The band gap of CrAgTeSe (R3m) is to be brought to 0.46 eV, within 0.02 eV, by choosing the biaxial strain in the (0001) plane. The calculations use GPAW with MS2. Relaxation of the crystal structures had been done with PBEsol before the present calculations. Calculations can be done at -1.5, 0, +1.5 and +3 % and at no other setting.

A first calculation at +3 % yields 0.65 eV.

A value that is too high at the outermost setting leaves a single direction open. The search therefore continues with 0 % and obtains 0.47 eV. With this value the target of 0.46 eV is met, and no further run is needed.